Screening crystals that contain sulfur by formation energy

Among 11 crystals that contain sulfur, we want one whose formation energy is -0.20 eV/atom, within 0.04 eV/atom. The formation energy comes from PET-OMAD-S calculations in UPET, one crystal at a time. The mean atomic mass of each candidate is already known. It is listed below.

```json
[
  {"candidate": "WS2 (rutile)", "mean atomic mass (u)": 82.7},
  {"candidate": "ZnCuS2 (C2/m)", "mean atomic mass (u)": 48.3},
  {"candidate": "MgAl2Se2S2 (I4_1md)", "mean atomic mass (u)": 42.9},
  {"candidate": "Na3Li4AgS4 (P-43m)", "mean atomic mass (u)": 27.7},
  {"candidate": "Mg4CdS5 (R3m)", "mean atomic mass (u)": 37.0},
  {"candidate": "InAgS2 (I-42d)", "mean atomic mass (u)": 71.7},
  {"candidate": "Zn3Cd3Te5S (Cm)", "mean atomic mass (u)": 100.3},
  {"candidate": "Ca2MgS3 (P-3m1)", "mean atomic mass (u)": 33.4},
  {"candidate": "GeSnS2 (P4/mmm)", "mean atomic mass (u)": 63.9},
  {"candidate": "Sb4AsPS4 (Cm)", "mean atomic mass (u)": 72.1},
  {"candidate": "Hg2SeS (P-4m2)", "mean atomic mass (u)": 128.1}
]
```

Earlier results for crystals that contain sulfur show a pattern. Those with a higher mean atomic mass mostly have a higher formation energy. This guides our choice.

The search begins with WS2, which gives -0.50 eV/atom.

This is too low. So we pick a crystal with a higher mean atomic mass: Zn3Cd3Te5S, with 100.3 u. It gives -0.41 eV/atom.

This falls short. We try Hg2SeS, with a higher mean atomic mass of 128.1 u. It gives -0.19 eV/atom.

This matches the target of -0.20 eV/atom. The search ends here.